## ZrHf3O8 (P-4m2): reaching a target effective electron mass by varying the biaxial strain in the (110) plane

The question here is at which biaxial strain in the (110) plane the effective electron mass of ZrHf3O8 (P-4m2) comes to 0.940 mₑ, to within 0.004 mₑ. Calculations with PBE in CP2K 2026.2 are used to find it. Before these calculations, the structures were relaxed with a different method, LDA. We are restricted here to a fixed set of settings, namely -0.8, 0, +0.8 and +1.6 %.

Our starting point is +0.8 %. There the result is 1.010 mₑ. Since the result is too high and one run does not show which way to move, a second run follows at 0 %. It yields 0.982 mₑ.

A straight line through the last two runs reaches the target at about −1.20 %. The nearest setting available is −0.8 %, which gives 0.942 mₑ. The result is within the tolerance of the target value, so no further runs are needed. In total the search took three runs.